Problem: at which uniaxial strain along z does the energy above the undeformed crystal of PbO (P4/nmm) reach 1.5 meV/atom, within 0.1 meV/atom? Calculations with PBEsol in the unnamed plane-wave code answer this. Runs can be done only at +0.6, +1.2, +1.8 and +3 %.

To begin, +0.6 % is tried, giving 0.1 meV/atom. Known from physics: the energy rises as the crystal is deformed further. With the current value too low, the search moves to +1.2 % and obtains 0.3 meV/atom. The last step went the right way but not far enough, so the next run is at +3 %, further on. It gives 1.5 meV/atom. Here the result meets the target of 1.5 meV/atom within the tolerance, and the search is finished.